### Which of the crystals that contain oxygen reaches the wanted band gap

Among 14 crystals that contain oxygen, one with a band gap of 5.55 eV (tolerance 0.10 eV) is wanted. Candidates are calculated singly with PBE+D3 in GPAW 26.7.0. All calculations start from structures relaxed with PBE+D3(BJ).

For all candidates, the mean atomic mass is known in advance:

| candidate | mean atomic mass (u) |
|---|---|
| Li2TeO3 (C2/c) | 32 |
| MgSnO2 (Cm) | 44 |
| As2Te2O (P4/nmm) | 84 |
| SnO (P4/nmm) | 67 |
| MgSnI2O2 (Pmm2) | 71 |
| MgZnH4O4 (C2/m) | 16 |
| AgAuI2O8 (R3m) | 57 |
| SnO (Cmc2_1) | 67 |
| AlHO2 (Cmc2_1) | 15 |
| MgZnH4O4 (P2/m) | 16 |
| CdPbO2 (Pmma) | 88 |
| In2BrClO2 (Pmm2) | 63 |
| MgSn3O4 (Cm) | 56 |
| ZnAl2SnO6 (P-3m1) | 33 |

For crystals that contain oxygen, earlier results link a higher mean atomic mass to a smaller band gap in most cases. This trend guides which candidate is tried next.

1. For In2BrClO2, the first candidate, the calculated band gap is 2.12 eV.
2. The value falls short. MgZnH4O4 (C2/m), with a lower mean atomic mass of 16 u, is tried next and gives 3.04 eV.
3. Since the value is too low, we choose AlHO2, whose mean atomic mass is lower at 15 u. The result is 5.52 eV.

It is the crystal that was looked for, found after three runs.